Goal: find the share of K replaced by Rb at which K3AuO (Pm-3m) has a density of 4.073 g/cm³, give or take 0.060 g/cm³. Method: PBEsol in ABINIT 10.8.3. The settings we could run are 0, 33.3, 66.7 and 100 %. Nothing in between was computed.

Starting point 66.7 %, result 4.510 g/cm³.

Above target. To see which way to go, the next run is at 100 %, with 4.762 g/cm³.

A straight line through the last two runs reaches the target at about 9 %. The nearest available setting is 0 %, which gives 3.910 g/cm³.

A linear estimate gives about 19 %. The closest available setting is 33.3 %, with 4.225 g/cm³.

Neither 0 % nor 33.3 % gets within the tolerance, although the target of 4.073 g/cm³ lies between their results and the two settings are neighbours. Closest result: 4.225 g/cm³, from 33.3 %. By linear interpolation the target corresponds to about 17 %.